### Tuning the mean nearest-neighbour distance of HgPbSe2 (P-6m2) by pressure

Target: a mean nearest-neighbour distance of 2.747 Å ± 0.001 Å for HgPbSe2 (P-6m2). Parameter varied: pressure. Method: optB88-vdW, CP2K. The protocol allows calculations at 0, 0.5, 1 and 2 GPa and at no intermediate or further settings.

Starting at 0.5 GPa, the calculation yields 2.754 Å.

At this stage the result is too high, and pressure usually brings the atoms closer together. Setting 1 GPa is therefore run next. It gives 2.747 Å.

With this result inside the tolerance, the search is concluded.